This entry identifies which of 11 crystals that contain lithium has a shear modulus of 23.84 GPa, within 2.00 GPa. It calculates the shear modulus for one candidate at a time with SevenNet-l3i5 in SevenNet 0.13.0.

The following table gives the mean nearest-neighbour distance of each candidate from earlier calculations.

| candidate | structure | mean nearest-neighbour distance (Å) |
|---|---|---|
| LiBiO2 | R-3m | 2.3905 |
| LiNbH3O | P-1 | 1.8930 |
| LiPd | CsCl type | 2.6000 |
| CsLiCrO4 | F-43m | 1.9608 |
| LiAuB2C2 | P-3m1 | 1.8850 |
| Na4LiF5 | R-3m | 2.2796 |
| LiZnAs | half-Heusler | 2.5890 |
| LiAl4Cu3O8 | C2 | 1.8162 |
| Li4ZrTiO6 | C2 | 2.0313 |
| Li12AgHg3 | Pm-3m | 2.8111 |
| Li6NbAsO8 | P2 | 1.9526 |

For crystals that contain lithium, earlier results link a larger mean nearest-neighbour distance to a lower shear modulus in most cases. The choice of the next candidate follows this trend.

The first candidate is LiAuB2C2. Its shear modulus is 49.07 GPa.

The result exceeds the target. The search moves to a larger mean nearest-neighbour distance and takes LiBiO2 (2.3905 Å), which gives 17.58 GPa.

By a linear estimate, the target corresponds to a mean nearest-neighbour distance of about 2.2900 Å. Of the candidates left, Na4LiF5 with 2.2796 Å comes closest and returns 25.80 GPa.

This matches the target of 23.84 GPa, and the search ends after three runs.